Which of 12 crystals that contain bismuth has an elastic constant C12 of 39.15 GPa, within 4.00 GPa? To find out, we run SevenNet-l3i5 calculations in SevenNet 0.13.0, one candidate per run.

The table below lists the formation energy of each candidate, known from earlier calculations.

<table>
<tr><th>candidate</th><th>formation energy (eV/atom)</th></tr>
<tr><td>HgBiO2 (P6_3/mmc)</td><td>-0.633</td></tr>
<tr><td>AgBiTeO (P4/nmm)</td><td>-0.593</td></tr>
<tr><td>Al2BiP (R-3m)</td><td>-0.089</td></tr>
<tr><td>Gd2BiN (P4/nmm)</td><td>-1.253</td></tr>
<tr><td>Mn2Cu2BiAs (P4mm)</td><td>0.137</td></tr>
<tr><td>In2BiSe4 (P4/nnc)</td><td>-0.481</td></tr>
<tr><td>Li5Bi (R32)</td><td>-0.315</td></tr>
<tr><td>La2AlBiO6 (R-3)</td><td>-2.689</td></tr>
<tr><td>Fe2BiP (P-6m2)</td><td>-0.054</td></tr>
<tr><td>TlBiSeO (P4/mmm)</td><td>-0.223</td></tr>
<tr><td>Li2NbBiO6 (R-3)</td><td>-1.815</td></tr>
<tr><td>NbCu2BiO6 (R-3)</td><td>-1.308</td></tr>
</table>

Here is what guides the choice: among crystals that contain bismuth, a higher formation energy mostly goes with a lower elastic constant C12, going by earlier results.

1. Our first calculation is for Fe2BiP, which comes to 108.35 GPa.
2. The value is too high. A crystal with a higher formation energy is taken next, Mn2Cu2BiAs (0.137 eV/atom), and gives 38.62 GPa.

That matches 39.15 GPa, so the search ends here after two runs.